Target: a minimum optical phonon frequency of 104 cm⁻¹ within 3 cm⁻¹, among 13 crystals that contain scandium. Each candidate was calculated individually with MACE-MPA-0+D3(BJ) using MACE. The bulk modulus of each candidate, taken from earlier calculations, is listed below.

```
candidate,bulk modulus (GPa)
Sc2CdO4 (spinel),144
NaSc2AgO4 (C2/m),114
YSc2InN4 (R3m),184
Sc2Se3 (C2/m),54
Sc4GaN5 (R-3m),218
Sc2SiSnO7 (Cm),118
ScZnAlO4 (Imma),181
ScBiTe2S (R3m),36
LaScNb2O8 (C2),142
Sc2Al2InN5 (R3m),221
LuScAl2O6 (R3),159
ScInO3 (P3m1),73
LiScNbAlO6 (Pm),100
```

Earlier results for crystals that contain scandium show that those with a higher bulk modulus mostly have a higher minimum optical phonon frequency. This trend guided the choice of candidates.

The first candidate is YSc2InN4, with a minimum optical phonon frequency of 94 cm⁻¹. Too low. Moving to a higher bulk modulus, the next candidate is Sc4GaN5 (218 GPa), which yields 102 cm⁻¹. With this result within the tolerance, the search is complete. It required two runs.